We want the minimum direct gap of Ge4SN4O (Cm) at 2.698 eV, within 0.010 eV, and need the strain along [010] under uniaxial stress that gets us there. Method: LDA, program: GPAW. The available settings are limited to -2, -1, 0, +1 and +2 %, and the answer must be sought among these.

The first run, at 0 %, gives 2.778 eV.

Above target. A second run at -2 % should show the direction. It gives 2.863 eV.

A straight line through the last two runs hits the target at about +1.9 %. The nearest available setting is +2 %, which gives 2.597 eV.

The target lies between the results at 0 % and +2 %, so next we tried +1 %, in between. It gives 2.693 eV.

Close enough to 2.698 eV, so we're done.

Interpolated between runs, exactly 2.698 eV would come at roughly +0.94 %.